Matching the volume per atom of MoP (NiAs type) to a target through the biaxial strain in the (0001) plane

At which biaxial strain in the (0001) plane does the volume per atom of MoP (NiAs type) reach 14.376 Å³, within 0.030 Å³? Calculations with PET-OMat-S in UPET answer this. The possible settings are -2, -1, 0, +1 and +2 %, and no others.

Starting at +1 %, we obtain 14.689 Å³.

Because stretching a crystal usually gives it more volume, a result that is too high points to -1 %. That run gives 14.370 Å³.

That matches 14.376 Å³ within tolerance, so the search stops here, after two runs.

Interpolation between the runs gives about -0.96 % for exactly 14.376 Å³.